Finding the strain along [111] under uniaxial stress that gives BN (zinc blende) the wanted transverse strain

We want the strain along [111] under uniaxial stress that brings the transverse strain of BN (zinc blende) to 0.13 %, allowing 0.02 % either way. Calculations with r2SCAN in VASP 6.6.1 settle this. We can only run the calculation at -3, -1.5, +1.5 and +3 %.

Our first run is at +3 % and gives -0.20 %. The value so far is too low. Since a crystal that is stretched in one direction usually shrinks across it, the next setting to try is +1.5 %, which gave -0.10 %. A linear estimate based on the last two runs gives about -2.0 %. The closest available choice is -1.5 %, which yields 0.12 %. That is within the tolerance, so the search stops here.